This search looks through 9 crystals of space group Imm2 that contain antimony for a transverse speed of sound of 2.11 km/s, within 0.04 km/s. I ran PBEsol calculations in the unnamed code for one candidate after another.

The table below gives the mean nearest-neighbour distance of each candidate, taken from earlier calculations.

| candidate | mean nearest-neighbour distance (Å) |
|---|---|
| AlIn2Sb3 | 2.716 |
| AlGaBSb3 | 2.491 |
| In5SbAs4 | 2.651 |
| In5Sb3As2 | 2.696 |
| Al5Sb2As3 | 2.496 |
| Al5SbAs4 | 2.476 |
| Al5SbAs2P2 | 2.444 |
| GaIn4Sb2P3 | 2.591 |
| Ga5SbAs4 | 2.466 |

Among crystals of space group Imm2 that contain antimony, earlier results indicate that a larger mean nearest-neighbour distance usually comes with a lower transverse speed of sound. This tells me which candidate to try. My first calculation was for Al5SbAs2P2. It gave 3.38 km/s. The result is above the target. Next came AlIn2Sb3, with a larger mean nearest-neighbour distance of 2.716 Å, which gave 2.10 km/s. That matches the target of 2.11 km/s within the tolerance, so this is the crystal I was after.